The search covers 12 crystals of three elements, with the goal of a mean nearest-neighbour distance of 1.95 Å within 0.03 Å. One candidate at a time is calculated with PET-MAD-S 1.6, run in UPET.

The following table lists the candidates together with their known mean atomic mass.

| candidate | structure | mean atomic mass (u) |
|---|---|---|
| Ca2PtGe3 | P6/mmm | 82.2 |
| TiSnO3 | P2_1/m | 42.9 |
| Ca2SO | P4/mmm | 32.1 |
| Cu6SnPb | Pmm2 | 88.4 |
| ZrSiC2 | P6_3mc | 35.8 |
| Mg3Hg2Te5 | I-4m2 | 111.2 |
| BeCuN | P2_1/c | 28.9 |
| Zr8CN7 | C2/m | 52.5 |
| MgZnSe2 | P6_3mc | 61.9 |
| NbAlRu2 | P4/mmm | 80.5 |
| Hf3CN2 | P6_322 | 95.9 |
| InBN2 | R-3m | 38.4 |

The search is guided by a trend seen in earlier results for crystals of three elements, where a higher mean atomic mass mostly comes with a larger mean nearest-neighbour distance.

1. We begin with Zr8CN7, for which the calculation gives 2.29 Å.
2. The value is above the target. The next candidate therefore has a lower mean atomic mass: BeCuN, at 28.9 u, gives 1.73 Å.
3. A straight line through the last two results puts the target at a mean atomic mass of about 38.2 u. Of the crystals left, InBN2 comes nearest (38.4 u), and it gives 2.02 Å.
4. A straight line through the last two results puts the target at a mean atomic mass of about 36.1 u. Of the candidates left, ZrSiC2 (35.8 u) comes nearest, and it gave 1.96 Å.

Its result matches the target of 1.95 Å within the tolerance, so the search stops after four runs with this crystal.